Finding the share of P replaced by As that gives Cd2SiGeP4 (I-4) a chosen shear modulus

Which share of P replaced by As gives Cd2SiGeP4 (I-4) a shear modulus of 38.42 GPa, within 0.40 GPa? We answer this with PBEsol calculations in the unnamed plane-wave code. We treat the settings as a discrete list: 0, 25, 50, 75 and 100 %. A run at any value outside this list is not possible.

Our first setting is 100 %. It gives 30.55 GPa. Our first choice is the setting at one end of the range, and the result is too low. Only one side is left to search. We continue with 50 %, which gives 34.19 GPa. The direction is right and the step too short, so we continue to 25 % and obtain 36.33 GPa. The last two runs, joined by a straight line, put the target at about 1 %. We take 0 % as the nearest setting and find 38.59 GPa. That value lies close enough to the target, 38.42 GPa, and we stop after four runs.